To find a density of 9.023 g/cm³, within 0.200 g/cm³, among 16 crystals that contain oxygen, we evaluate the candidates one at a time with PBE in GPAW. Each candidate's mean atomic mass is known in advance, as the following table shows.

```
candidate                  mean atomic mass (u)
ZnGeO3 (R3c)                                 37
BaSrCuTeO2 (P4mm)                            75
LaAl2BiO6 (R3)                               50
VZn4AlO8 (P2/m)                              33
MgZnO2 (Cmmm)                                30
SrGeO3 (cubic perovskite)                    42
KPd2O3 (R-3m)                                50
Zn2SeO (Cmmm)                                56
Zr2TiSi3O12 (P2)                             28
ZrHfTi2O8 (Cmm2)                             41
CuPbO2 (P4/mmm)                              76
Sr2ZrHfO6 (P2_1/c)                           54
HfSnPb2O6 (Pmm2)                             81
Hf3TiO8 (Cmmm)                               59
CaZrAl2O6 (R32)                              28
LaLuMgO4 (I4mm)                              57
```

The search draws on a trend among crystals that contain oxygen: in earlier results, those with a higher mean atomic mass mostly show a higher density.

The search starts with VZn4AlO8, whose density comes out at 5.270 g/cm³. That is too low, so the next candidate has a higher mean atomic mass: BaSrCuTeO2, at 75 u. It gives 5.795 g/cm³. The result falls short of the target. We turn to a crystal with a higher mean atomic mass, HfSnPb2O6 with 81 u, and obtain 9.297 g/cm³. The last two results, joined by a straight line, reach the target at a mean atomic mass of about 81 u. Next comes CuPbO2, the closest left at 76 u, which gives 8.887 g/cm³. This crystal fits the target of 9.023 g/cm³, and the search concludes after four runs in total.